At what biaxial strain in the (001) plane does VW2 (Fmmm) get an in-plane stress of 3.67 GPa, within 0.80 GPa? Calculations with MACE-MPA-0 in MACE answer that. Settings other than -1.6, -0.8, +0.8 and +1.6 % could not be run, so only those values are covered.

Starting at -1.6 %, the result is -8.68 GPa.

So far the result is too low, and more stretching needs more tensile stress. That points to +0.8 %, and running it gave 3.83 GPa.

With that, the target is met within tolerance and no further runs are needed.

Exactly 3.67 GPa would fall at about +0.769 %, interpolated between the runs.